The question here is at which biaxial strain in the (001) plane the volume per atom of NbAl3 (I4/mmm) reaches 16.213 Å³, within 0.030 Å³. Calculations with PBEsol in Quantum ESPRESSO answer it. One thing to be aware of is that the setting cannot be varied freely. Runs are possible at 0, +0.75, +1.5 and +2.25 % and at no other values.

A first run at +1.5 % gives 16.016 Å³.

The current result is too low, and stretching a crystal usually gives it more volume. Putting those two together, the next setting to try was +2.25 %. It gave 16.208 Å³.

That is within the tolerance, so the search stops here.